### Search over biaxial strain in the (10-10) plane for the wanted volume per atom of HfTiC (R3m)

This part of the work searches over biaxial strain in the (10-10) plane for HfTiC (R3m) until its volume per atom matches 15.18 Å³ to within 0.02 Å³, using PBE calculations in CP2K. Runs are only possible at 0, +0.5, +1 and +1.5 %.

Starting from 0 %, we get 14.84 Å³. Our current value is too low, and stretching a crystal usually gives it more volume. That tells us which side to search, so the next setting was +1 %, giving 15.06 Å³. The linear estimate from the two most recent runs is about +1.55 %, so we went to the nearest available setting, +1.5 %. That gives 15.17 Å³. That is within the tolerance, so the search ends here after three runs.